# Searching crystals that contain indium for a target elastic constant C13

The aim is to find, among 8 crystals that contain indium, one with an elastic constant C13 of 26.73 GPa, within a tolerance of 3.00 GPa. The calculations use PBEsol in the unnamed plane-wave code and are done one candidate at a time.

For each candidate, the mean nearest-neighbour distance from earlier calculations is as follows.

| candidate | mean nearest-neighbour distance (Å) |
|---|---|
| In2AuP3 (P3m1) | 2.47 |
| InAlSb2 (P3m1) | 2.72 |
| ScAlIn2O6 (R3) | 1.99 |
| In2Ni3Au (P6/mmm) | 2.58 |
| In3NiAg (P3m1) | 2.69 |
| In4CoPd (P4/mmm) | 2.67 |
| ScInTe2 (R-3m) | 3.01 |
| InCu2Au (P3m1) | 2.60 |

Among crystals that contain indium, a larger mean nearest-neighbour distance has mostly gone with a lower elastic constant C13 in earlier results. We use this to pick the next candidate.

The search begins with In4CoPd, and the result is 74.68 GPa.

The result lies above the target, so the search moves to a larger mean nearest-neighbour distance. ScInTe2, at 3.01 Å, gives 25.86 GPa.

So this is the crystal that was looked for, and no further candidates need to be checked.